Elastic constant C11 among crystals of three elements

Question: which of 15 crystals of three elements has an elastic constant C11 of 380.7 GPa, within 10.0 GPa? The elastic constant C11 is calculated with PBEsol in Quantum ESPRESSO, one candidate at a time. The table lists the mean nearest-neighbour distance of each candidate. The values come from earlier calculations.

| candidate | mean nearest-neighbour distance (Å) |
|---|---|
| KScTe2 (R-3m) | 3.0531 |
| Ga2InN3 (I-4m2) | 1.9914 |
| BaAsH (R3m) | 2.0050 |
| LiMgP (half-Heusler) | 2.5847 |
| CsKTe (half-Heusler) | 3.6704 |
| TaRuAs (half-Heusler) | 2.5581 |
| Ga4SbP3 (P-43m) | 2.4093 |
| Au4BrN (P-43m) | 2.0584 |
| Al3SbAs2 (P3m1) | 2.4911 |
| ZrCO4 (I4_1/amd) | 1.5233 |
| InNi3N (Pm-3m) | 2.0673 |
| B2SeC (I-42d) | 1.7666 |
| MgGeO2 (R-3m) | 2.1917 |
| LiInO2 (I4_1/amd) | 2.1679 |
| Al4Sb3As (P-43m) | 2.5639 |

The choice rests on earlier results for crystals of three elements. In these, the elastic constant C11 mostly falls as the mean nearest-neighbour distance rises. The search begins with Al3SbAs2, whose elastic constant C11 is 116.8 GPa. The result is below the target. So the next pick is ZrCO4, with a smaller mean nearest-neighbour distance of 1.5233 Å. It gives 387.1 GPa. The tolerance is met, so this is the crystal we wanted.